### Which of the crystals that contain scandium has the density we want

Here there are 14 crystals that contain scandium, and the goal is the one whose density comes to 5.69 g/cm³, within 0.10 g/cm³. Each candidate is calculated separately with MACE-MPA-0, using MACE 0.3.16.

The table below gives the mean atomic mass, which we already have for each candidate.

| candidate | structure | mean atomic mass (u) |
|---|---|---|
| LaScCO | R3m | 53 |
| BaSr3Sc2Nb2O12 | P4mm | 43 |
| ScNbPb2O6 | Amm2 | 65 |
| ScAs | P6_3/mmc | 60 |
| Sc5Al3N8 | P-6m2 | 26 |
| LaScAl2O6 | Imm2 | 33 |
| ScTiO3 | R-3c | 28 |
| Lu4ScAl2GaO12 | R3 | 53 |
| Sr2ScNbO6 | Pmm2 | 41 |
| La3ScAl2O9 | Cmmm | 44 |
| Sc3Al2GaN6 | C2/m | 29 |
| ScVSi2 | Pmma | 38 |
| Sc2Al3BiO9 | Cmmm | 35 |
| ScInN2 | Pmm2 | 47 |

Earlier results for crystals that contain scandium show that a higher mean atomic mass mostly goes with a higher density, and we use that to pick the next candidate.

1. First up is ScVSi2, which gives 4.23 g/cm³.
2. The value is too low. The next choice is therefore LaScCO, which has a higher mean atomic mass of 53 u, and its result is 5.75 g/cm³.

So the search stops here, since this crystal is the one we were after, found after two runs.